## Ionisation energy screening across films that contain gallium

Among 9 films that contain gallium, a crystal with an ionisation energy of 7.5 eV ± 0.1 eV is sought. Candidates are calculated one by one with vdW-DF2 in SIESTA. The calculations used structures previously relaxed with PBEsol.

The candidates and their band gap, taken from earlier calculations:

| candidate | crystal structure | film | band gap (eV) |
|---|---|---|---|
| GaInSbAs(11-20) | R3m | 10.8 Å | 0.508 |
| Al2Ga2InP5(11-20) | R3m | 5.9 Å | 0.698 |
| Ga2O3(100) | C2/m | 6.0 Å | 2.125 |
| GaInP2(110) | I-42d | 6.0 Å | 0.702 |
| GaAgSe2(110) | I-42d | 6.3 Å | 1.527 |
| GaInN2(010) | Cm | 6.7 Å | 0.890 |
| InGaZnO4(11-20) | R3m | 8.3 Å | 1.486 |
| GaN(10-10) | wurtzite | 11.0 Å | 1.619 |
| AlGaInN3(11-20) | P3m1 | 9.8 Å | 1.066 |

In earlier results for films that contain gallium, band gap and ionisation energy mostly rise together, with a larger band gap corresponding to a higher ionisation energy. Candidates are chosen accordingly. First, GaInN2(010) is calculated, giving 5.7 eV. Since the result falls short of the target, the search turns to Ga2O3(100), whose band gap is larger, at 2.125 eV. Its result is 7.4 eV. With a deviation from 7.5 eV inside the tolerance, this crystal is the one sought.